Aim of this series: the biaxial strain in the (001) plane giving Ta2Pt3Se8 (Pbam) a volume per atom of 22.268 Å³ within 0.060 Å³, found from runs with PBEsol in GPAW. Only the settings -3, -2, -1 and 0 % were available for runs.

Started at -3 %. Result: 21.170 Å³.

The value so far was too low. Since stretching a crystal usually gives it more volume, the next run used -1 %, on the side this pointed to, and gave 21.904 Å³.

The last two results, joined by a straight line, put the target near 0.0 %. The next run was at 0 %, the closest available, and gave 22.298 Å³.

This result was close enough to the target of 22.268 Å³, within the tolerance, and the search was finished.